Finding the pressure that gives Sn2AsI (R-3m) a target density

The question is at which pressure the density of Sn2AsI (R-3m) reaches 6.518 g/cm³, within 0.030 g/cm³. I answered it with LDA calculations in VASP 6.6.1. The settings available are 0, 1.5, 3 and 6 GPa. No other values can be run.

The run at 6 GPa is the starting point, and it yields 7.005 g/cm³. The value so far is too high. Since pressure raises the density, the next setting to try is 3 GPa, and that gives 6.689 g/cm³. A straight line through the last two runs reaches the target at about 1.4 GPa. The nearest available setting is 1.5 GPa, which gives 6.511 g/cm³. That meets the target within the tolerance, and the search ends here.